The task: find one of 13 crystals with the half-Heusler structure whose elastic constant C44 is 50.5 GPa, within 3.0 GPa. We calculate candidates one by one with r2SCAN in GPAW. Earlier calculations give the mean nearest-neighbour distance of each candidate. The table lists them.

```
candidate,mean nearest-neighbour distance (Å)
NbFeP,2.397
YPtBi,2.902
TiNiGe,2.433
ZrCoAs,2.514
YPdSb,2.848
LiInSn,2.910
HfNiGe,2.520
ZrCoP,2.458
LiMgAs,2.674
NbFeBi,2.620
ScPtSb,2.752
HfNiSi,2.493
LiZnSb,2.745
```

The choice follows a trend from earlier results for crystals with the half-Heusler structure: a larger mean nearest-neighbour distance mostly comes with a lower elastic constant C44.

Candidate one is LiInSn. The calculation gives 32.8 GPa.

We need a higher value, so we move to a smaller mean nearest-neighbour distance. ScPtSb has 2.752 Å and gives 67.4 GPa.

The linear estimate gives a mean nearest-neighbour distance of about 2.829 Å. Of the crystals left, YPdSb lies nearest, at 2.848 Å. We get 50.4 GPa.

This is the crystal we are looking for, so the search ends.